**Finding the shear strain between [010] and [100] that gives Sb4TeSeS2I4 (Pm) a target mean nearest-neighbour distance**

Using PBE+D3(BJ) in VASP 6.6.1, we looked for the shear strain between [010] and [100] at which the mean nearest-neighbour distance of Sb4TeSeS2I4 (Pm) equals 2.786 Å to within 0.001 Å. Because runs can only be done at 0, +1.2, +2.4 and +3.6 %, the question has to be settled at one of these settings.

At 0 %, the first calculation yields 2.792 Å.
Since the extreme setting we began with gave a value that was too high, the search could only proceed in one direction. Running +1.2 % next gave 2.789 Å.
Drawing a straight line through the last two results puts the target near +2.4 %, so we run at +2.4 %, the closest setting available, and get 2.785 Å.
This meets the tolerance, and the search is finished.

Below, each run mentioned in the text appears once, in the same order as it was made.

| strain (%) | mean nearest-neighbour distance (Å) |
|---|---|
| 0 | 2.792 |
| 1.2 | 2.789 |
| 2.4 | 2.785 |